# Progress on finding a wanted effective electron mass among crystals of space group P3m1 that contain phosphorus

This report follows a search among 14 crystals of space group P3m1 that contain phosphorus. The target is an effective electron mass of 0.36 mₑ within 0.01 mₑ, and we calculate each candidate with PBEsol in the unnamed plane-wave code. Earlier calculations give the band gap for each candidate, as the table lists.

```
candidate	band gap (eV)
AlGa2In3P6	0.617
Al5InP6	1.269
AlGa2AsP2	1.205
Al2InP3	1.169
YGaP2	0.720
AlIn5AsP5	0.458
Al3SbAsP	0.434
Ga3InP4	0.827
Al6AsP5	1.169
AlGa5As5P	0.649
Al6As5P	1.544
Al2In4As5P	0.313
AlGa5As2P4	0.383
Al4SbAs2P	0.495
```

The search relies on earlier results for crystals of space group P3m1 that contain phosphorus, in which a larger band gap mostly comes with a larger effective electron mass.

For AlIn5AsP5, the first candidate, we get 0.05 mₑ. To bring the value up, we take Al5InP6, a crystal with a larger band gap of 1.269 eV. The result is 0.40 mₑ. The last value lies above the target, so the next candidate needs a smaller band gap. We choose Al2InP3 (1.169 eV), which gives 0.34 mₑ. By linear estimate from the last two results, the target lies near a band gap of 1.202 eV. The closest remaining candidate, AlGa2AsP2 at 1.205 eV, gives 0.36 mₑ. The search ends with AlGa2AsP2, which gives 0.36 mₑ and meets the target.